## The elastic constant C11 of crystals that contain niobium: a screening for a specified value

Calculations with PET-MAD-S 1.6 in UPET 0.3.1 are used to find which of 16 crystals that contain niobium has an elastic constant C11 of 239 GPa to within 10 GPa, treating one candidate at a time. Values of the formation energy from earlier calculations are available for all candidates and are collected below.

| candidate | structure | formation energy (eV/atom) |
|---|---|---|
| TiNbSi2 | P-6m2 | −0.3772 |
| Ta2NbSiC4 | P3m1 | −0.1079 |
| Zr2Nb2C3N | R-3m | −1.0017 |
| Hf2TaNbC4 | P4/mmm | −0.9243 |
| NbSiC | P4/nmm | −0.1575 |
| HfNbSi | P3m1 | −0.1894 |
| Nb2SeS | P-6m2 | −0.8904 |
| Nb4AlSiN2 | P-6m2 | −0.8053 |
| NbGe2 | I4/mmm | −0.2169 |
| TaNbC2 | P3m1 | −0.7167 |
| HfNbN2 | P-6m2 | −1.6491 |
| Nb2Mo | P-3m1 | −0.0404 |
| TaNbGe2 | P-6m2 | 0.2344 |
| NbZn2 | cubic Laves | −0.2547 |
| NbSi2C3 | P3m1 | −0.1054 |
| Ta2NbV3N6 | P-6 | −1.2473 |

The choice of the next candidate is guided by earlier results for crystals that contain niobium, in which a higher formation energy is mostly accompanied by a lower elastic constant C11. The search starts with Zr2Nb2C3N, for which the calculation gives 434 GPa. The result lies above the target. Moving to a higher formation energy, the next candidate is NbGe2 (−0.2169 eV/atom), which gives 245 GPa. The result matches the target of 239 GPa within the tolerance, so this crystal is the one sought, found after two runs.